For PbS (rock salt), the share of S replaced by Se is to be found at which the longitudinal speed of sound comes to 3.402 km/s, with a tolerance of 0.030 km/s. The runs are done with WC in SIESTA 5.4.2. Runs can be performed at the following settings only: 0, 25, 50, 75 and 100 %.

The search is started at 75 %, where 3.483 km/s results. Too high a value is found, but one run does not show the direction. A second run at 100 % gives 3.338 km/s. Between the neighbouring settings 75 % and 100 % the target of 3.402 km/s is crossed, yet neither result falls within the tolerance. The best result, 3.338 km/s, was obtained at 100 %. If a straight line is drawn between the two results, 3.402 km/s is reached at about 89 %.